### Search among films that contain molybdenum for a set surface energy

Task: find which of 11 films that contain molybdenum has a surface energy of 2.007 J/m², within 0.070 J/m². The surface energy is calculated for one candidate at a time, with PET-MAD-S 1.6 in UPET.

The candidates and their mean nearest-neighbour distance, as found in earlier calculations, are as follows.

```
candidate       crystal structure    film  mean nearest-neighbour distance (Å)
MoSi3C4(11-20)               P3m1   6.2 Å                                 1.83
WMoN2(11-20)                 P3m1   5.8 Å                                 1.94
TiMoSi2(100)               Pmn2_1   7.9 Å                                 2.43
MoB2(11-20)                P6/mmm  10.6 Å                                 1.94
ZrMoN2(11-20)               P-6m2   7.5 Å                                 2.11
Mo2P2O(0001)                 R-3m  18.6 Å                                 2.08
W3Mo(010)                    Cmmm   6.7 Å                                 2.68
WMo6(110)                    C2/m   8.7 Å                                 2.56
IrMo(100)                    Pmma   8.9 Å                                 2.61
Nb2WMo2(100)                 C2/m   6.5 Å                                 2.64
W2MoSi6(001)                 C222   6.6 Å                                 2.55
```

For films that contain molybdenum, earlier results show a trend: those with a larger mean nearest-neighbour distance mostly have a higher surface energy. The search uses this.

We start with ZrMoN2(11-20). Result: 1.801 J/m². The result is below target. We move to a larger mean nearest-neighbour distance and pick TiMoSi2(100) (2.43 Å). Result: 1.911 J/m². Too low. We choose WMo6(110), with a larger mean nearest-neighbour distance of 2.56 Å. It gives 3.208 J/m². Above target. Next candidate: W2MoSi6(001), whose mean nearest-neighbour distance is smaller at 2.55 Å. Result: 2.047 J/m². This crystal fits the target 2.007 J/m². The search ends here, after four runs.